Using r2SCAN in VASP, we calculate the density of states near the Fermi level of 10 crystals of space group R-3m that contain cobalt one by one until a value of 0.356 states/eV per atom, within 0.030 states/eV per atom, turns up. These calculations start from structures that had already been relaxed with PBE.

For each candidate, the mean atomic mass is known in advance:

```
candidate,mean atomic mass (u)
Co2NiRuSi4,48.7
CoRh,80.9
CoIr,125.6
CoAg,83.4
Co3Pd,70.8
CoCu3,62.4
Al4CoNi2Ru,48.2
Al3Co,35.0
FeCo,57.4
CoPtO2,71.5
```

For crystals of space group R-3m that contain cobalt, earlier results show that the density of states near the Fermi level is mostly higher where the mean atomic mass is higher. We let this guide the search.

For FeCo, the first crystal calculated, the density of states near the Fermi level is 0.776 states/eV per atom.

The last value is too high. A lower mean atomic mass points to Al4CoNi2Ru, at 48.2 u, which gives 0.229 states/eV per atom.

The linear estimate from the last two results points to a mean atomic mass near 50.3 u. The nearest remaining crystal is Co2NiRuSi4 (48.7 u), which gives 0.368 states/eV per atom.

This is the crystal we were looking for, so the search ends here.